**Finding the biaxial strain in the (10-10) plane at which WSi2 (P6_222) reaches a target density**

The question addressed is which biaxial strain in the (10-10) plane gives WSi2 (P6_222) a density of 9.804 g/cm³ to within 0.020 g/cm³. The answer comes from a series of r2SCAN calculations in GPAW. The available settings are 0, +0.75, +1.5 and +2.25 %, and runs at any other setting are not possible.

At 0 %, the starting point, the result is 9.912 g/cm³. The value obtained so far is too high. Because stretching a crystal usually lowers its density, the search moves to +1.5 %, which gives 9.688 g/cm³. A straight line through the last two runs reaches the target at about +0.72 %. The nearest available setting is +0.75 %, which gives 9.801 g/cm³. With this, the target of 9.804 g/cm³ is met within the tolerance, and no further runs are needed.